Using MACE-MPA-0 in MACE 0.3.16, we calculate the Debye temperature of 10 crystals that contain tantalum one after the other until one of them comes within 10 K of 408 K. Below are the candidates together with their known mean atomic mass.

<table>
<tr><th>candidate</th><th>structure</th><th>mean atomic mass (u)</th></tr>
<tr><td>Ta3Nb3Co4Cu2</td><td>I4/mmm</td><td>98.70</td></tr>
<tr><td>HfTaO4</td><td>Cmmm</td><td>70.57</td></tr>
<tr><td>Ta12AlAgPt2</td><td>P2/m</td><td>168.53</td></tr>
<tr><td>Ta2VWC2</td><td>P3m1</td><td>103.45</td></tr>
<tr><td>Lu2TaNbO8</td><td>C2</td><td>62.65</td></tr>
<tr><td>TaNb7N8</td><td>Fmm2</td><td>58.96</td></tr>
<tr><td>TaNbAl2O8</td><td>Cm</td><td>37.98</td></tr>
<tr><td>TaW2CN2</td><td>Amm2</td><td>98.11</td></tr>
<tr><td>TaNb2Co8Mo</td><td>P-4m2</td><td>77.85</td></tr>
<tr><td>Li4TaV2BiO12</td><td>R3</td><td>35.58</td></tr>
</table>

In crystals that contain tantalum, as earlier results show, the Debye temperature mostly decreases as the mean atomic mass becomes higher. This served as our guide in the search.

We start with TaNbAl2O8, which gives 546 K. To bring the value down, we take TaNb2Co8Mo, which has a higher mean atomic mass (77.85 u). This gives 396 K. A linear estimate from the last two results gives a mean atomic mass of about 74.66 u. The closest remaining candidate is HfTaO4, at 70.57 u. It gives 377 K. HfTaO4 did not behave as the rule of thumb predicts, so the mean atomic mass is not all that counts. The search continues from here. To bring the value up, we take TaNb7N8, which has a lower mean atomic mass (58.96 u). This gives 665 K. A straight-line estimate through the latest two results gives a mean atomic mass of about 69.32 u. Of the candidates not yet calculated, Lu2TaNbO8 lies nearest, at 62.65 u, and yields 415 K. This crystal therefore meets the requirement, which completes the search after five runs.